At what biaxial strain in the (10-10) plane would the mean nearest-neighbour distance of ScFeGe (P-62m) reach 2.5727 Å, within 0.0008 Å? Calculations with PBE in VASP were used to find out. Only a fixed set of settings was available for the simulations: -1, -0.5, 0, +0.5 and +1 %.

The initial run was made at 0 % and gave 2.5826 Å. With the current value too high, the search drew on a basic fact: stretching a crystal usually moves its atoms apart. Following it, the next run was made at -1 % and gave 2.5723 Å. With that, the target of 2.5727 Å was met, and the search stopped.